Search over biaxial strain in the (001) plane for a prescribed mean nearest-neighbour distance of YSc2InN4 (Pmm2)

Target: mean nearest-neighbour distance of YSc2InN4 (Pmm2) equal to 2.2876 Å, tolerance 0.0010 Å. Variable: biaxial strain in the (001) plane. Method: PBE. Program: GPAW. Runs are available only at the following settings: 0, +0.8, +1.6 and +2.4 %.

The initial calculation at 0 % yields 2.2780 Å.
Because stretching a crystal usually moves its atoms apart, and the value obtained so far is too low, the search moves to +0.8 %. This run gives 2.2873 Å.
The search is terminated: the tolerance is satisfied after two runs.